# Finding a wanted band gap among crystals that contain lutetium

This search asks which of 10 crystals that contain lutetium has a band gap of 2.10 eV to within 0.10 eV. Candidates are calculated one by one with PBE, using CP2K 2026.2. The mean atomic mass is already known for every candidate and is listed below.

| candidate | structure | mean atomic mass (u) |
|---|---|---|
| LuY2Bi3O9 | P31m | 75 |
| Lu2InN3 | P-3m1 | 84 |
| LuVMo2 | P2/m | 104 |
| Lu2CdSe4 | spinel | 111 |
| LuZnTlC2 | P-4m2 | 94 |
| LaLuCO | R3m | 85 |
| LuNiP | half-Heusler | 88 |
| LuTaO4 | I4_1md | 70 |
| La2LuY3O9 | Cm | 58 |
| LuAgO2 | R-3m | 79 |

Earlier work on crystals that contain lutetium shows that their band gaps mostly fall as their mean atomic masses grow, so the mean atomic mass of a candidate is a fair guide to its band gap. For LuVMo2, the first candidate, the band gap is 0.00 eV. We need a higher value, so we choose LuAgO2 with its lower mean atomic mass of 79 u. It gives 1.99 eV. From the last two results, a linear estimate suggests a mean atomic mass of about 78 u. We take LuY2Bi3O9, the nearest remaining crystal at 75 u, and get 2.08 eV. The search ends here, since this crystal is the one sought.